Crystals that contain selenium: search by band gap

The goal is a band gap of 1.235 eV, within 0.090 eV, among 10 crystals that contain selenium. We calculate candidates one by one with GLLB-SC in GPAW. A relaxation with r2SCAN provides the crystal structures for these calculations. We start from the mean atomic mass, already known for all candidates:

| candidate | structure | mean atomic mass (u) |
|---|---|---|
| Ga2Se3 | Cc | 75 |
| Zn5HgSe2S4 | P3m1 | 68 |
| K2SeBr6 | Fm-3m | 71 |
| Zn3HgTe2Se2 | Cm | 101 |
| Ge4Te3Se | C2/m | 94 |
| Mg2SeS | P4/mmm | 40 |
| Mg2ZnCdSe2S2 | Cm | 56 |
| Cd4Te3Se | I-42m | 114 |
| Pb8TeSe6S | P2/m | 143 |
| Zn2CdSeS2 | P3m1 | 64 |

For crystals that contain selenium, earlier results link a higher mean atomic mass to a smaller band gap in most cases, and we pick candidates accordingly.

1. First comes Pb8TeSe6S, with a result of 0.897 eV.
2. The value falls short, and Cd4Te3Se (mean atomic mass 114 u, which is lower) comes next, giving 1.275 eV.

This crystal meets the target of 1.235 eV, so the search ends after two runs.